### Screening crystals that contain lead for a wanted density of states near the Fermi level

Goal: a density of states near the Fermi level of 0.120 states/eV per atom ± 0.020 states/eV per atom among 10 crystals that contain lead. Candidates are calculated one by one (PW91, GPAW). From earlier calculations, the candidates have the following mean nearest-neighbour distances.

| candidate | structure | mean nearest-neighbour distance (Å) |
|---|---|---|
| SiPb | CsCl type | 3.1528 |
| SiPb | I-4m2 | 2.9013 |
| SiPb | zinc blende | 2.7151 |
| Li3Pb | Fm-3m | 2.9015 |
| VPb3 | Pm-3n | 3.1011 |
| PbTe | CsCl type | 3.4498 |
| TaPbSe2 | P-6m2 | 2.7250 |
| Si2SnPb5 | P3m1 | 2.7471 |
| YPb3 | Cu3Au type | 3.4530 |
| LaPb2 | P6/mmm | 3.3449 |

In earlier results for crystals that contain lead, mean nearest-neighbour distances and densities of states near the Fermi level mostly rise together, a larger mean nearest-neighbour distance going with a higher density of states near the Fermi level. This guides the choice. First: SiPb (I-4m2), giving 0.493 states/eV per atom. Above the target, so a smaller mean nearest-neighbour distance is needed: TaPbSe2, at 2.7250 Å, gives 0.421 states/eV per atom. Too high. Next is SiPb (zinc blende), whose mean nearest-neighbour distance is smaller (2.7151 Å). Result: 0.109 states/eV per atom. This crystal is therefore the answer, found after three runs.